At which strain along [0001] under uniaxial stress does the effective electron mass of AlCuO2 (R-3m) reach 0.681 mₑ, within 0.005 mₑ? Calculations with LDA in VASP 6.6.1 answer this. Calculations can be done at -2, -1, 0, +1 and +2 % and at no other setting.

At 0 %, the first run gives 0.726 mₑ. With the value too high and the direction unknown after one run, the next run is at −2 %. It yields 0.784 mₑ.

A straight line through the two latest results crosses the target near +1.6 %. The closest available setting is +2 %, and it yields 0.684 mₑ. The result lies close enough to 0.681 mₑ, so the search stops after three runs.